Strain along [100] under uniaxial stress required for a target uniaxial stress in BN (Fmm2)

For BN (Fmm2), the strain along [100] under uniaxial stress is varied until the uniaxial stress is within 2.000 GPa of −20.064 GPa. The runs use rev-vdW-DF2 in VASP. Results can be obtained for -2.4, -1.2, +1.2 and +2.4 %, and for no setting in between or beyond.

At −1.2 %, the first calculation gives −10.272 GPa.

The value so far is too high. Since more stretching needs more tensile stress, the next setting is −2.4 %, which gives −21.084 GPa. This run is within the tolerance. No further settings are tried.